Locating a prescribed shear modulus within crystals that contain calcium

Which of 10 crystals that contain calcium has a shear modulus of 8 GPa, within 2 GPa? The shear modulus is calculated for one candidate at a time with SevenNet-l3i5 in SevenNet.

The following table gives the formation energy of the candidates. The values come from earlier calculations.

| candidate | structure | formation energy (eV/atom) |
|---|---|---|
| SrCaHf2O6 | Amm2 | -3.361 |
| Sr2CaTa3O9 | P4/mmm | -2.830 |
| Ca2TaBiO6 | P2_1/c | -2.462 |
| Ca2ZnCdS4 | P4/mmm | -1.271 |
| Ca2AgGe | P4/mmm | -0.471 |
| SrCaZr2O6 | Pmm2 | -3.165 |
| Ca2In2O5 | Pmm2 | -2.086 |
| CaSnPb2 | P4/mmm | -0.331 |
| CaLaPd4As4 | C2/m | -0.839 |
| SrCa2As2 | P-3m1 | -1.169 |

Among crystals that contain calcium, a higher formation energy has in earlier results mostly gone together with a lower shear modulus. The search draws on this tendency.

1. For CaLaPd4As4, the first candidate, the calculation yields 12 GPa.
2. The value lies above the target. A higher formation energy is called for, and Ca2AgGe, at -0.471 eV/atom, gives 17 GPa.
3. With Ca2AgGe, the search moves away from the target. The formation energy clearly does not account for everything. We proceed nonetheless. Since the value is too high, the next candidate should have a higher formation energy. For CaSnPb2 (-0.331 eV/atom), the result is 8 GPa.

The tolerance is satisfied. The search ends with this crystal.